### Locating a target formation energy among crystals that contain barium

For a set of 9 crystals that contain barium, a candidate with a formation energy of -3.363 eV/atom, within 0.070 eV/atom, was sought. The calculations were performed with the unnamed code and HSE06, one candidate at a time. The volume per atom of each candidate, as known from earlier calculations, is listed in the following table.

| candidate | structure | volume per atom (Å³) |
|---|---|---|
| Ba2Fe2Se2Cl2O | I4/mmm | 22.53 |
| Ba6SiGeO2 | P4/mmm | 30.87 |
| BaAsF | Cmcm | 24.30 |
| Ba2SrS3 | Immm | 31.11 |
| Ba6AlGaO10 | I-42m | 16.99 |
| BaNaTi2O6 | P4/mmm | 12.04 |
| BaSrCu2Ge6 | Amm2 | 20.72 |
| Ba2SrCaLi4Bi4 | C2/m | 30.25 |
| Ba3Zr2TiO9 | P-3m1 | 13.96 |

The choice of the next candidate was based on earlier results for crystals that contain barium, according to which a larger volume per atom is mostly accompanied by a higher formation energy. A value of -1.296 eV/atom was obtained for the first candidate, Ba6SiGeO2. The value being above the target, the next candidate was Ba3Zr2TiO9, which has a smaller volume per atom (13.96 Å³). It gave -3.355 eV/atom. Agreement within the tolerance was thereby obtained, and the search among the crystals was ended after two runs.